The target is a film height of 6.01 Å for CrMoO6 (single layer), within 0.01 Å. The setting to vary is biaxial strain in its plane. Each run uses LDA in CP2K. The settings at which a calculation may be performed are restricted to -1, -0.5, 0, +0.5 and +1 %.

At 0 %, the first run yields 5.98 Å. The result falls short of the target. A second run is needed to find the direction. At -1 % the value is 6.05 Å. A linear estimate puts the target near -0.43 %. The nearest setting available is -0.5 %. There the result is 6.02 Å. The target is met within the tolerance. That ends the search after three runs.